**Reaching a target bulk modulus in BaSe (rock salt) by varying the biaxial strain in the (001) plane**

The aim is to find the biaxial strain in the (001) plane at which the bulk modulus of BaSe (rock salt) reaches 37 GPa, within 1 GPa. Calculations with PBEsol in Quantum ESPRESSO are used to answer this. Runs can be performed at -2, -1, 0, +1 and +2 %, and at no settings in between.

At 0 %, the first calculation gives a value of 40 GPa. As the result is too high and the direction of change is not yet known, we try +2 % next and obtain 34 GPa. From the last two runs, a linear estimate puts the target at about +1.0 %. The closest setting available is +1 %, and there the result is 37 GPa. This meets the target of 37 GPa within the tolerance, so the search stops after three runs.